Among 13 crystals of space group P2, we looked for a crystal with a formation energy of -2.28 eV/atom, within 0.10 eV/atom. Each candidate was calculated separately with r2SCAN in VASP.

The mean nearest-neighbour distance of each candidate was already known from earlier calculations and is listed below.

```
candidate      mean nearest-neighbour distance (Å)
TiNbMoSi6                                   2.5338
SiGePbO6                                    1.7020
La2TaNbO8                                   2.0012
GeSnO4                                      1.7948
Hf3SnSe8                                    2.6213
SiGeSnO6                                    1.6857
ZnCd5SeS5                                   2.4733
Hf3SnS8                                     2.5095
HfGe2SnO8                                   1.9163
LuYTaNbO8                                   1.9705
Ca2Ag3AuSi2S8                               2.3103
Hf3SnO8                                     2.0303
ZrVSi4                                      2.5373
```

We used a trend seen in earlier results for crystals of space group P2: a larger mean nearest-neighbour distance mostly went with a higher formation energy. The first candidate was Hf3SnSe8, whose formation energy came out at -1.12 eV/atom. The result was above the target, and we moved to a smaller mean nearest-neighbour distance with Ca2Ag3AuSi2S8 (2.3103 Å), which gave -0.94 eV/atom. Ca2Ag3AuSi2S8 did not follow the rule of thumb, and its result ended further from the target. The mean nearest-neighbour distance therefore did not fully decide the outcome, and we carried on. With the result too high, we chose HfGe2SnO8, whose mean nearest-neighbour distance of 1.9163 Å was smaller. Its calculation gave -2.30 eV/atom. This crystal met the requirement, and no further candidates were checked.